A target minimum direct gap among crystals that contain carbon

A minimum direct gap of 6.66 eV, within 0.10 eV, is the target for a search among 13 crystals that contain carbon. Each candidate is calculated in turn with vdW-DF-cx in SIESTA. All structures had previously been relaxed using PBEsol.

For every candidate, the mean atomic mass is available in advance, as listed here.

```
candidate	structure	mean atomic mass (u)
Sc4C3	R-3m	31
CO2	P4_12_12	15
BPC2	P222_1	16
CaSbCN	R3m	47
SiC	wurtzite	20
CaAsCN	R3m	35
CaPCN	R3m	24
Al4C3	R-3m	21
Na2Zn2SeC	P4mm	45
Si5CN8	I-4	19
SiC	R3m	20
Si3Ge2C3	Fmm2	33
SnC	wurtzite	65
```

The choice is guided by earlier results for crystals that contain carbon, in which a higher mean atomic mass mostly came with a smaller minimum direct gap. Calculation of the first candidate, CaPCN, yields 1.74 eV. With the result too low, CO2 is calculated next, as its mean atomic mass of 15 u is lower. The value obtained is 6.61 eV. This result is close enough to 6.66 eV, and the crystal is taken as the one sought. In total, two runs were made.